Tuning the volume per atom of ZnCu2GeSe4 (I-42m) by biaxial strain in the (110) plane

I wanted to find the biaxial strain in the (110) plane at which ZnCu2GeSe4 (I-42m) had a volume per atom of 21.58 Å³, to within 0.03 Å³, and ran PBEsol calculations in the unnamed plane-wave code to find it. I was limited to runs at 0, +0.75, +1.5 and +2.25 %, so no intermediate settings were tried.

My first run was at 0 %. It gave 21.40 Å³. The result so far was too low, and stretching a crystal usually gives it more volume. That pointed to +0.75 % as the next setting, which gave 21.58 Å³. That matched the target of 21.58 Å³ within the tolerance, so I stopped.